The question addressed here is what biaxial strain in the (0001) plane gives SiO2 (P6_222) a density of 2.423 g/cm³, to within 0.005 g/cm³. Each step is a calculation with PBEsol, carried out in the unnamed plane-wave code. The available settings are limited to -2.4, -1.2, 0, +1.2 and +2.4 %.

The first run, at 0 %, gives 2.409 g/cm³. The value so far is too low. Since stretching a crystal usually lowers its density, the next run used −1.2 %, which gave 2.434 g/cm³. Neither −1.2 % nor 0 % gives a result within the tolerance, although 2.423 g/cm³ lies between them. Of the two, −1.2 % is nearer, with 2.434 g/cm³. A linear estimate between the two results puts the target at about −0.7 %.